# Finding the biaxial strain in the (001) plane that gives C (diamond) a desired volume per atom

To find out which biaxial strain in the (001) plane gives C (diamond) a volume per atom of 5.582 Å³, within 0.020 Å³, we carry out a series of PET-OMAD-S calculations in UPET. Calculations are available only at the following settings: -1.6, -0.8, 0, +0.8 and +1.6 %.

The search opens with a run at 0 %, which gives 5.614 Å³.

With the result too high, we can rely on a simple physical fact: stretching a crystal usually gives it more volume. The setting that this suggests next is -1.6 %, and it gives 5.463 Å³.

The target lies between the results at -1.6 % and 0 %, so we try -0.8 %, which lies between them. It gives 5.538 Å³.

Between -0.8 % and 0 % the result passes through 5.582 Å³, but no available setting lies close enough to it. The best we can offer is 0 %, which gives 5.614 Å³. If the results change linearly between the two settings, the target would be met at about -0.34 %.